### Worked exercise: finding the thickness of a film with (11-20) faces that gives HfNbC2 (P-6m2) a chosen mean nearest-neighbour distance

Problem: at which thickness of a film with (11-20) faces does the mean nearest-neighbour distance of HfNbC2 (P-6m2) reach 2.178 Å, within 0.003 Å? We answer this with calculations using r2SCAN in VASP. The allowed settings are 4.8, 6.4, 8 and 9.6 Å, and no others.

We begin at 8 Å. The result is 2.168 Å. This is too low. One run alone does not tell us which way to go, so we try 9.6 Å. It gives 2.177 Å. The tolerance is met. The search took two runs.